To find the biaxial strain in the (11-20) plane that gives GeTe (R3m) a volume per atom of 25.82 Å³ (within 0.03 Å³), I ran a series of PBEsol calculations in GPAW. The set of settings is fixed at -1.5, -1, -0.5 and 0 %, and runs outside that set are not possible.

Starting at 0 %, the calculation gives 26.04 Å³. So far the result is too high, and because stretching a crystal usually gives it more volume, the search moves to −1 %. That run gives 25.64 Å³. Fitting a straight line to the last two runs gives roughly −0.55 %. Taking the nearest available setting, −0.5 %, the result is 25.84 Å³. That counts as a match for the target, and the search is finished after three runs.